There are 10 crystals with the rock-salt structure to choose from. We want a shear modulus of 38 GPa, with a tolerance of 7 GPa. VASP computes one candidate at a time with MS2.

Each candidate's mean nearest-neighbour distance was calculated before. The values are listed here.

```
candidate  mean nearest-neighbour distance (Å)
HfC                                      2.306
SnSb                                     3.036
TiN                                      2.117
GaN                                      2.103
PbS                                      2.964
InSb                                     3.010
HfN                                      2.248
ScN                                      2.249
PbSe                                     3.068
TaN                                      2.193
```

For crystals with the rock-salt structure, mean nearest-neighbour distances and shear moduli mostly move in opposite directions in earlier results. So a larger mean nearest-neighbour distance points to a lower shear modulus. The choice follows this rule. We start with GaN. The result is 157 GPa. The value is too high. We choose PbS, whose mean nearest-neighbour distance is larger, at 2.964 Å. It returns 33 GPa. This matches the target of 38 GPa. The crystal sought is found after two runs.